Adjustment of strain along [111] under uniaxial stress for a prescribed volume per atom of TaCo3 (Cu3Au type)

At which strain along [111] under uniaxial stress does the volume per atom of TaCo3 (Cu3Au type) reach 11.89 Å³, within 0.02 Å³? This is determined by calculations with rMS-RPBEl in VASP 6.6.1. No settings other than -3, -1.5, 0, +1.5 and +3 % were considered in the calculations.

At -1.5 %, the first run yields 11.58 Å³.

The next run used +1.5 %, which gave 11.78 Å³. This setting was chosen on the side indicated by physics, since stretching a crystal usually gives it more volume and the preceding value was too low.

A straight line through the last two runs reaches the target at about +3.2 %. The nearest available setting is +3 %, which gives 11.89 Å³.

The deviation from the target is within the tolerance. The search was therefore closed.